How the pressure can bring FeNi (P4/mmm) to a wanted maximum zone-centre phonon frequency without LO shift

At which pressure does the maximum zone-centre phonon frequency without LO shift of FeNi (P4/mmm) come to 318.16 cm⁻¹, within 2.00 cm⁻¹? This question is answered here with PET-OMat-S calculations in UPET 0.3.1. Only the settings 0, 3, 6 and 9 GPa were available for the runs.

I started with a run at 0 GPa, which gives 283.50 cm⁻¹. A value below the target was obtained in the first run, which used a setting at one end of the range. The search is therefore continued on the one remaining side, with 3 GPa. The result is 293.93 cm⁻¹. The last two runs give a straight line that meets the target at roughly 10.0 GPa, and the run at the closest available setting, 9 GPa, gives 323.55 cm⁻¹. As the target is somewhere between the results at 3 GPa and 9 GPa, a run at 6 GPa, between the two, was made next, and the result is 314.85 cm⁻¹. Neither 6 GPa nor 9 GPa meets the tolerance, although the target of 318.16 cm⁻¹ lies between their results and the two settings are neighbours. The closest result is 314.85 cm⁻¹, from 6 GPa. Drawing a straight line between both results gives about 7.1 GPa for the target.